**Finding a crystal with the wanted substitution energy among point defects in crystals that contain oxygen**

We look for a crystal with a substitution energy of 6.74 eV, give or take 0.40 eV, among 12 point defects in crystals that contain oxygen. The substitution energy is computed for one candidate after another, with MACE-MPA-0 in MACE.

Below is the change in volume per atom of each candidate, as found in earlier calculations.

```json
[
  {"candidate": "KLaTi2O6", "crystal structure": "Pmm2", "defect": "P-doped, cell of 40 atoms", "change in volume (%)": 4.18},
  {"candidate": "CaSiO3", "crystal structure": "P-1", "defect": "In-doped, cell of 30 atoms", "change in volume (%)": 5.34},
  {"candidate": "La2O3", "crystal structure": "P-3m1", "defect": "Si-doped, cell of 30 atoms", "change in volume (%)": 4.56},
  {"candidate": "ZrHf3O8", "crystal structure": "P1", "defect": "P-doped, cell of 24 atoms", "change in volume (%)": 5.24},
  {"candidate": "MgZn5O6", "crystal structure": "Cm", "defect": "In-doped, cell of 36 atoms", "change in volume (%)": 2.04},
  {"candidate": "SiO2", "crystal structure": "P4_2/mnm", "defect": "B-doped, cell of 24 atoms", "change in volume (%)": 1.37},
  {"candidate": "ZrGeO4", "crystal structure": "I4_1/a", "defect": "Si-doped, cell of 24 atoms", "change in volume (%)": -1.34},
  {"candidate": "RbTlO", "crystal structure": "P4/nmm", "defect": "P-doped, cell of 24 atoms", "change in volume (%)": -5.89},
  {"candidate": "BaTiO3", "crystal structure": "Amm2", "defect": "La-doped, cell of 30 atoms", "change in volume (%)": -2.24},
  {"candidate": "GeSnO4", "crystal structure": "P-42_1m", "defect": "Ag-doped, cell of 24 atoms", "change in volume (%)": 0.08},
  {"candidate": "BaZrO3", "crystal structure": "I4/mcm", "defect": "Sc-doped, cell of 30 atoms", "change in volume (%)": -0.20},
  {"candidate": "TaNbAl2N4O2", "crystal structure": "P1", "defect": "C-doped, cell of 30 atoms", "change in volume (%)": 0.32}
]
```

Among point defects in crystals that contain oxygen, a larger change in volume per atom has mostly gone with a higher substitution energy in earlier results. We use that to guide the choice.

First up is Si-doped La2O3, with a substitution energy of 7.59 eV. The result is too high, so the next change in volume per atom should be smaller. In-doped MgZn5O6 has 2.04 %. It gives 0.69 eV. A straight line through the last two results puts the target at a change in volume per atom of about 4.25 %. Of the candidates left, P-doped KLaTi2O6 comes nearest (4.18 %), and it gives 7.01 eV. This crystal meets the requirement, which finishes the search after three runs.